Adjusting the density of CrMoN2 (P6_3/mmc) by biaxial strain in the (0001) plane

At which biaxial strain in the (0001) plane does CrMoN2 (P6_3/mmc) have a density of 7.85 g/cm³, within 0.02 g/cm³? Calculations with PBEsol in VASP provide the answer. Runs exist for 0, +1.2, +2.4 and +3.6 % and for no other settings, so the question has to be answered on this grid.

The search begins at 0 %, where the value is 8.28 g/cm³. As stretching a crystal usually lowers its density, and the present value is too high, the search moves towards +1.2 %. With this setting we obtain 8.14 g/cm³. The linear estimate from the last two runs is about +3.7 %. The nearest available setting is +3.6 %, and there the value is 7.86 g/cm³. With this value inside the tolerance, the search is complete after three runs.